Finding the biaxial strain in the (111) plane that gives ZnTe (zinc blende) a chosen band gap

Calculations with r2SCAN+rVV10 in VASP are used to find the biaxial strain in the (111) plane at which the band gap of ZnTe (zinc blende) comes to 1.817 eV, within 0.008 eV. Structural relaxation had been done earlier, with PBEsol. Runs are possible at -0.5, 0, +0.5 and +1 %, and not at any setting in between.

Starting at 0 %, the calculation gives 1.888 eV. The value is above the target, and a single run does not show which way to go. A second run at +0.5 % gives 1.815 eV.

The target, 1.817 eV, is reached within the tolerance, so the search ends. Between the runs, the value would equal 1.817 eV at roughly +0.486 %.